The search concerns 12 crystals that contain gallium, of which one with a formation energy of −2.663 eV/atom (within 0.100 eV/atom) is wanted. Each formation energy is calculated separately with LDA in Quantum ESPRESSO 7.5.

Earlier calculations give the following values of the mean nearest-neighbour distance for the candidates.

| candidate | mean nearest-neighbour distance (Å) |
|---|---|
| Mn2CrGaN (P4/mmm) | 2.0011 |
| AlGaO3 (R3c) | 1.8699 |
| Ga2AsP (I-42d) | 2.3611 |
| Al2GaInO6 (Cm) | 1.8653 |
| Ba2ScGaO4F2 (I4/mmm) | 2.1468 |
| AlGa2In3N6 (P31m) | 1.9516 |
| Ga4C (Pm-3m) | 2.2946 |
| GaIn3Te4 (I-42m) | 2.8525 |
| Ga2SbAs (R3m) | 2.4787 |
| Ga3SbAsP (P3m1) | 2.4116 |
| YGa (Cmcm) | 2.7671 |
| NaGaSi (P4/nmm) | 2.7110 |

It is known from earlier results for crystals that contain gallium that the formation energy is mostly higher when the mean nearest-neighbour distance is larger. The search is directed accordingly.

The search starts with Mn2CrGaN, giving −0.471 eV/atom. Since the target has been exceeded, Al2GaInO6 is chosen for its smaller mean nearest-neighbour distance of 1.8653 Å, and it gives −2.629 eV/atom. The target value of −2.663 eV/atom is reached with this crystal, after two runs in total.